Using Stillinger-Weber in LAMMPS 22 Jul 2025, the density of HgS (zinc blende) is calculated at several values of the share of S replaced by Se until it comes to 7.87 g/cm³, within 0.03 g/cm³. Only the following settings can be run: 0, 25, 50, 75 and 100 %.

Starting at 50 %, the value comes out as 8.00 g/cm³.

This is too high, and one run does not show which way to go, so a second run is made at 0 %. It gives 7.69 g/cm³.

The linear estimate from the last two runs is about 29 %. The nearest setting that can be used is 25 %. It gives 7.85 g/cm³.

This is within the tolerance, so the search stops here.